This entry records the search for the biaxial strain in the (0001) plane at which the band gap of WMoS4 (P-6m2) reaches 1.333 eV, within 0.040 eV. Each run is an HSE06 calculation performed in PySCF 2.15.1. All structures used here were previously relaxed with PBE+D3(BJ). Calculations are available only at the following settings: 0, +1.5, +3 and +4.5 %.

The first run, at +3 %, gives 0.816 eV.

This is below the target. Since a single run does not show which direction to take, a second run is made at +4.5 %. It gives 0.554 eV.

The straight line defined by the last two runs meets the target at approximately 0.0 %. The next run is therefore made at 0 %, the nearest available setting, giving 1.329 eV.

This value meets the target of 1.333 eV within the tolerance, which concludes the search.